The task is to find a crystal with a minimum direct gap of 5.15 eV, within 0.10 eV, among 10 crystals of four elements. The minimum direct gap of each candidate is computed separately with M08-HX in VASP. Structural relaxation was carried out separately, with r2SCAN, prior to these calculations. The mean atomic mass is already known for each candidate:

| candidate | mean atomic mass (u) |
|---|---|
| Cd4Te2SeS (P3m1) | 102.0 |
| Zn4Te2SeS (P3m1) | 78.5 |
| CuSeCN (P6_3mc) | 42.1 |
| CuCSN (P6_3mc) | 30.4 |
| In4SbAs2P (R3m) | 95.2 |
| Al4SbAs2P (R3m) | 51.3 |
| Ga4SbAs2P (R3m) | 72.7 |
| CuCNO (P6_3mc) | 26.4 |
| Hg4Te2SeS (P3m1) | 146.1 |
| In2CdGeAs4 (I-42m) | 89.3 |

The choice is guided by a trend seen in earlier results for crystals of four elements: a higher mean atomic mass mostly comes with a smaller minimum direct gap.

We begin with Al4SbAs2P and obtain 3.61 eV.

This is too low, so a crystal with a lower mean atomic mass is tried next: CuCNO, whose mean atomic mass is 26.4 u. It gives 6.49 eV.

Drawing a straight line through the last two points gives a target mean atomic mass of about 38.0 u. The candidate closest to this is CuSeCN, with 42.1 u. It yields 5.11 eV.

Since this agrees with the target 5.15 eV, the crystal sought has been found.